At which pressure does GaN (wurtzite) reach a mean nearest-neighbour distance of 1.9302 Å, within 0.0009 Å? Tersoff calculations in LAMMPS answer this. The calculations can be run at 0, 1.5, 3, 4.5 and 6 GPa and at no other setting.

At 0 GPa: 1.9479 Å.
Value too high. Since pressure usually brings the atoms closer together, next: 1.5 GPa, giving 1.9433 Å.
A straight line through the last two runs reaches the target near 5.8 GPa. The nearest available setting, 6 GPa, gives 1.9304 Å.
This lies within the tolerance. Done after three runs.